This search looks for the biaxial strain in the (0001) plane that brings the band gap of ZrTiMn2O6 (R3) to 1.872 eV, with a tolerance of 0.010 eV, using LAK calculations run in VASP 6.6.1. The crystal structures used here had been relaxed beforehand with LDA. Only the settings -1.5, -0.75, 0, +0.75 and +1.5 % were available for the runs.

The first run, at 0 %, gives 1.777 eV.

That result is too low. To see which direction raises it, a second run is made at +1.5 %, giving 1.871 eV.

This is within the tolerance, and the search ends with two runs in total.